## Which of the crystals that contain gallium has the effective hole mass I am after

Goal: among 8 crystals that contain gallium, one with an effective hole mass of 0.37 mₑ, within 0.04 mₑ. I run GLLB-SC in GPAW on the candidates one after the other. Geometries: relaxed earlier with PBE, then kept fixed for these calculations.

I collected the band gap of the candidates from earlier calculations:

```
candidate,structure,band gap (eV)
GaAlN2,P-6m2,2.85
GaTlTeSe,P4/mbm,1.47
ZnGa2Se4,I-4,2.40
Ga6P5N,C222,1.47
Ga8As3P5,Pm,1.57
Al7GaN8,P3m1,5.30
YAl3Ga2N6,P3m1,3.44
AlGaO3,Cm,5.56
```

From what I have seen before for crystals that contain gallium, the band gap and the effective hole mass tend to rise together. I pick candidates on that basis. I started with Al7GaN8 and got 0.97 mₑ. That is too high, so next is a crystal with a smaller band gap: YAl3Ga2N6, at 3.44 eV. It gives 1.27 mₑ. The rule of thumb fails for YAl3Ga2N6: the result moved away from the target. There is more to it than the band gap. To bring the value down I chose GaAlN2, whose band gap of 2.85 eV is smaller. Its result is 0.60 mₑ. Linear estimate: band gap about 2.65 eV. Nearest remaining: ZnGa2Se4, 2.40 eV. Result: 0.35 mₑ. That matches 0.37 mₑ within tolerance, so I have my crystal.